# Search over biaxial strain in the (010) plane for a target volume per atom in W2MoN3 (Amm2)

For W2MoN3 (Amm2), the biaxial strain in the (010) plane is adjusted until the volume per atom comes to 10.11 Å³, within 0.04 Å³. The volume per atom is calculated with PBE in VASP. Runs are available only at -3, -1.5, 0, +1.5 and +3 %.

Run one is at 0 % and gives 10.32 Å³.

The last result was too high. The next setting was chosen on the side indicated by a known effect. That effect is that stretching a crystal usually gives it more volume. With -3 %, the value is 9.94 Å³.

A straight line through the last two results meets the target near -1.7 %. The run at -1.5 % gives 10.13 Å³.

This is within the tolerance of the target, so the search stops.